Target: density of TiTaRe2 (P2/m) equal to 15.950 g/cm³, tolerance 0.010 g/cm³. Variable: biaxial strain in the (001) plane. Method: PBE. Program: VASP. Runs are available only at the following settings: -1.5, -1, -0.5 and 0 %.

The first run is made at 0 % and gives 15.795 g/cm³. Because stretching a crystal usually lowers its density, and the value obtained so far is too low, the search moves to -0.5 %. This run gives 15.871 g/cm³. A straight line through the two most recent results crosses the target at approximately -1.02 %. Calculated at -1 %: 15.945 g/cm³. The result agrees with the target of 15.950 g/cm³ within the tolerance. The search is complete after three runs.